This page records a search for the strain along [110] under uniaxial stress that brings the transverse strain of BiVO4 (I4_1/a) to 0.501 % (tolerance 0.050 %), using PBEsol as implemented in VASP. Calculations are available only at -1.5, -0.75, +0.75 and +1.5 %.

A first calculation at +0.75 % gives a value of −0.256 %.

The result up to this point is too low. Given that a crystal that is stretched in one direction usually shrinks across it, the setting −0.75 % is taken next, and it gives 0.261 %.

A linear estimate from the last two results places the target near −1.45 %, so the next run is made at −1.5 %, yielding 0.521 %.

This agrees with the target of 0.501 % within the tolerance, and the search ends after three runs.